### Finding the strain along [001] under uniaxial stress that sets the uniaxial stress of Ba3SnO (Pm-3m)

Task: find the strain along [001] under uniaxial stress at which Ba3SnO (Pm-3m) has a uniaxial stress of -2.254 GPa, within 0.200 GPa. The runs use PBEsol in Quantum ESPRESSO 7.5. The choice of setting is limited to -3, -1.5, +1.5 and +3 %.

First run: +1.5 %. Result: 0.982 GPa.
At this point the value is too high. The next setting follows from a known fact: more stretching needs more tensile stress. So we take -3 %. This gives -2.276 GPa.
This is within the tolerance. The search ends.
Interpolation between the runs puts exactly -2.254 GPa at about -2.97 %.